# Searching crystals that contain calcium for a given shear modulus

The task is to find a crystal with a shear modulus of 63.5 GPa, within 2.0 GPa, among 11 crystals that contain calcium. Each candidate is calculated separately with PBEsol in VASP.

The table below lists the formation energy of each candidate, as known from earlier calculations.

| candidate | formation energy (eV/atom) |
|---|---|
| CaLaTiAlO6 (F-43m) | -3.34 |
| Ca6SiSnO2 (Fm-3m) | -1.63 |
| CaTiO3 (R-3) | -3.23 |
| Ca3MgO4 (P4/mmm) | -2.93 |
| CaSn (Cmcm) | -0.71 |
| CaAl2S4 (I-4) | -1.39 |
| Ca3SbCl3 (Pm-3m) | -1.90 |
| CaSiF6 (Fm-3m) | -3.53 |
| SrCaO2 (P-3m1) | -2.92 |
| Ca6AsP2I3 (C2/m) | -1.50 |
| CaPbTe2 (R-3m) | -0.99 |

Among crystals that contain calcium, a higher formation energy has in earlier results mostly gone together with a lower shear modulus. The search draws on this tendency.

The search starts with CaLaTiAlO6. The result is 119.5 GPa. The value lies above the target. A higher formation energy is called for, and Ca6SiSnO2, at -1.63 eV/atom, gives 52.0 GPa. Through the two latest results we draw a straight line, which meets the target near a formation energy of -1.92 eV/atom. We take Ca3SbCl3, with -1.90 eV/atom, and obtain 22.5 GPa. With Ca3SbCl3, the search moves away from the target. The formation energy clearly does not account for everything. We proceed nonetheless. Since the value is too low, the next candidate should have a lower formation energy. For CaTiO3 (-3.23 eV/atom), the result is 63.1 GPa. The tolerance is satisfied. The search ends with this crystal.